A survey of lead-doped crystals for a chosen change in volume per atom

The aim is to identify one of 11 lead-doped crystals with a change in volume per atom of 2.9 %, accurate to 0.1 %, and PBE calculations in VASP 6.6.1 are carried out candidate by candidate.

The distance to the site's neighbours of each candidate is known from earlier calculations and is listed in the following table.

```
candidate,crystal structure,defect,mean distance to neighbours (Å)
GaInN2,P3m1,"Pb-doped, cell of 36 atoms",2.2935
Tl2PdCl4,P4/mmm,"Pb-doped, cell of 28 atoms",3.0839
Nb,bcc,"Pb-doped, cell of 32 atoms",2.9563
InCu3O2,R-3m,"Pb-doped, cell of 24 atoms",2.5297
ZrHfTi2N4,P2/m,"Pb-doped, cell of 32 atoms",2.4410
AlGaO3,R3,"Pb-doped, cell of 40 atoms",2.2766
SrTiO3,cubic perovskite,"Pb-doped, cell of 35 atoms",2.8110
Sc2AlInN4,P2/m,"Pb-doped, cell of 32 atoms",2.3435
AlInP2,Cm,"Pb-doped, cell of 32 atoms",2.6995
InAuTeSe,R3m,"Pb-doped, cell of 28 atoms",3.0669
AlGaIn2Sb4,P3m1,"Pb-doped, cell of 32 atoms",2.9586
```

Among lead-doped crystals, earlier results indicate that a larger distance to the site's neighbours mostly goes together with a smaller change in volume per atom, which served as a guide in selecting the next candidate.

Pb-doped AlGaO3 is taken as the first candidate and yields 4.4 %.

Because the last value is too high, Pb-doped InCu3O2 is chosen next for its larger distance to the site's neighbours of 2.5297 Å, yielding −0.1 %.

The linear estimate points to a distance to the site's neighbours of about 2.3610 Å, and among the crystals still available Pb-doped Sc2AlInN4, at 2.3435 Å, lies closest. It gives 1.7 %.

Because the last value is too low, Pb-doped GaInN2 is chosen next for its smaller distance to the site's neighbours of 2.2935 Å, yielding 2.9 %.

The crystal thus satisfies the requirement, and the search concluded after four runs.